A target bulk modulus among crystals of three elements

Among 10 crystals of three elements, we look for one with a bulk modulus of 29.8 GPa, within 7.0 GPa. The bulk modulus is calculated for one candidate at a time with PBEsol in the unnamed code.

Here is the volume per atom for each candidate, as found in earlier calculations.

<table>
<tr><th>candidate</th><th>volume per atom (Å³)</th></tr>
<tr><td>Zn2CdSe3 (P6_3mc)</td><td>24.20</td></tr>
<tr><td>W2P3N (Cm)</td><td>14.30</td></tr>
<tr><td>AlInS3 (R3c)</td><td>19.25</td></tr>
<tr><td>Ga4As3P (Amm2)</td><td>21.99</td></tr>
<tr><td>CsSnCl3 (cubic perovskite)</td><td>33.74</td></tr>
<tr><td>Ti4CN2 (I-4m2)</td><td>10.78</td></tr>
<tr><td>SiGe3O8 (C2/m)</td><td>9.01</td></tr>
<tr><td>HfZnO3 (R-3)</td><td>11.44</td></tr>
<tr><td>AgPd2Sn (Heusler)</td><td>16.32</td></tr>
<tr><td>Al3Co2Ag (P4/mmm)</td><td>12.81</td></tr>
</table>

In earlier results for crystals of three elements, the volume per atom and the bulk modulus have mostly moved in opposite directions, so that a larger volume per atom meant a lower bulk modulus. The search follows this trend.

1. Starting with Al3Co2Ag, we find a bulk modulus of 150.8 GPa.
2. The result is above the target. Turning to a crystal with a larger volume per atom, we pick Ga4As3P (21.99 Å³) and get 73.0 GPa.
3. A straight line through the last two results puts the target at a volume per atom of about 27.09 Å³. Of the candidates left, Zn2CdSe3 comes nearest (24.20 Å³), and it gives 58.8 GPa.
4. This is too high, so the next candidate should have a larger volume per atom: CsSnCl3, with 33.74 Å³. It gives 26.0 GPa.

The value now falls within the accepted range around the target, so this is the crystal the search was after.